**Search over biaxial strain in the (001) plane for a given maximum atomic spin moment in Co2RhRu (Cmmm)**

For Co2RhRu (Cmmm), the biaxial strain in the (001) plane that gives a maximum atomic spin moment of 0.905 μB, within 0.005 μB, is sought here with PBEsol in GPAW 26.7.0. Calculations can be carried out only at the following settings: -0.8, 0, +0.8 and +1.6 %.

The first run, at +1.6 %, gives 0.981 μB.

With the first run at the end of the available range and its result too high, all remaining candidates lie on one side. +0.8 % is tried next and gives 0.939 μB.

From a linear estimate through the last two runs, the target lies near +0.15 %. The run at 0 %, the closest available, gives 0.904 μB.

With 0.904 μB, the run at 0 % meets the target. In total, three runs were made.